The mean nearest-neighbour distance of YSc2Ga3N6 (P3m1) should come to 2.193 Å, within 0.002 Å. Calculations in SevenNet with SevenNet-0 show at which pressure this happens. Runs are possible only at 0, 3, 6 and 9 GPa.

A run at 9 GPa opens the search with 2.182 Å. With the value too low, the search turns to 3 GPa, because pressure usually brings the atoms closer together. The run gives 2.203 Å.

The last two runs, joined by a straight line, point to about 5.9 GPa. The next run, at 6 GPa, the nearest available setting, gives 2.192 Å. The value falls within the tolerance. No further run is needed.